### Target shear modulus in crystals of space group Fm-3m

Goal: find one of 10 crystals of space group Fm-3m with a shear modulus of 71.38 GPa, within 4.00 GPa. Candidates are calculated one by one with PBE in VASP. For each candidate, the mean nearest-neighbour distance is known from earlier calculations. The table shows these values.

\begin{tabular}{lr}
\hline
candidate & mean nearest-neighbour distance (Å) \\
\hline
Cs2HfI6 & 3.1693 \\
NbMo3 & 2.7655 \\
Rb2TeBr6 & 2.9984 \\
K2LiAlF6 & 2.0711 \\
Sr2HfPbO6 & 2.2487 \\
BaSrTi2O6 & 2.1599 \\
Sr6SnPbO2 & 2.8127 \\
Li3Ga & 2.7496 \\
Sr2MgWO6 & 2.1258 \\
Sr2TiPbO6 & 2.1675 \\
\hline
\end{tabular}

The choice follows a trend seen in earlier results for crystals of space group Fm-3m. When the mean nearest-neighbour distance is larger, the shear modulus is mostly lower.

Candidate 1 is Li3Ga, with a result of 16.84 GPa. Below the target, so we move to a smaller mean nearest-neighbour distance. Sr2TiPbO6 has 2.1675 Å and gives 67.79 GPa. This is the crystal the search looked for.